This section describes a search among 11 films with (11-20) faces for an electron affinity of 4.6 eV, with a tolerance of 0.1 eV. Calculations are performed with HSE06@PBE in GPAW, one candidate at a time. The crystal structures used here had been relaxed beforehand with PBEsol.

The band gap of each candidate, known from earlier calculations, is listed below.

| candidate | crystal structure | film | band gap (eV) |
|---|---|---|---|
| AlGaPN(11-20) | – | 8 Å, N at the surface | 1.0 |
| Mg3P2(11-20) | P-3m1 | 6.2 Å | 1.3 |
| Al2InP3(11-20) | P3m1 | 4.0 Å | 2.9 |
| Si2Sn(11-20) | P3m1 | 4.1 Å, H-capped | 2.7 |
| MgZnO2(11-20) | P3m1 | 9.8 Å | 3.9 |
| Ge2TeS(11-20) | R3m | 6.0 Å | 1.0 |
| YHSe(11-20) | P-6m2 | 3.8 Å | 2.0 |
| Si(11-20) | P6_3/mmc | 9.6 Å, H-capped | 1.9 |
| BeO(11-20) | wurtzite | 5.4 Å | 7.5 |
| Y2O3(11-20) | P-3m1 | 5.5 Å | 3.6 |
| Zn2Cd2Te3S(11-20) | – | 9 Å, S at the surface | 2.2 |

Candidates are selected using a trend found in earlier results for films with (11-20) faces: those with a larger band gap mostly have a smaller electron affinity.

The calculation of Al2InP3(11-20) is carried out first and gives 3.4 eV.

The last result falls short of the target. A candidate with a smaller band gap is therefore calculated: AlGaPN(11-20) (1.0 eV), which yields 4.5 eV.

The search ends here, since this crystal reaches the target of 4.6 eV within the tolerance after two runs.